Candidates: 10 crystals of three elements. The effective electron mass of each is calculated in turn with r2SCAN+D3(BJ)-ATM in the unnamed code until one reaches 0.655 mₑ within 0.050 mₑ. The geometries used here come from an earlier relaxation with r2SCAN.

Known band gaps of the candidates, from earlier calculations, are as follows.

| candidate | band gap (eV) |
|---|---|
| Zr3HfO8 (C222) | 4.578 |
| Ge5SnN8 (Pm) | 2.056 |
| HfTiO4 (Pmc2_1) | 3.180 |
| YNbO4 (C2/m) | 3.837 |
| Si5GeN8 (I-4) | 4.274 |
| HfSn3O8 (C222) | 3.168 |
| ZrSiC2 (P3m1) | 1.141 |
| AlGa4As5 (R3m) | 1.128 |
| Mg4Se3S5 (P1) | 0.763 |
| Zn5Cd2Te7 (R3m) | 1.353 |

Among crystals of three elements, band gap and effective electron mass mostly rise together in earlier results: a larger band gap goes with a larger effective electron mass. The search uses this.

First run: Mg4Se3S5, giving 0.265 mₑ.

Since the value falls short of the target, Ge5SnN8 is chosen next for its larger band gap of 2.056 eV. Result: 0.227 mₑ.

The rule of thumb fails for Ge5SnN8, whose result moved away from the target. The band gap is not the sole influence. Further candidates follow. To raise the value, a crystal with a larger band gap is taken: HfSn3O8, at 3.168 eV. Its result is 0.335 mₑ.

The last value is too low. Moving to a larger band gap, the next candidate is Si5GeN8, with 4.274 eV. It gives 0.670 mₑ.

This crystal meets the target of 0.655 mₑ within tolerance. The search ends after four runs.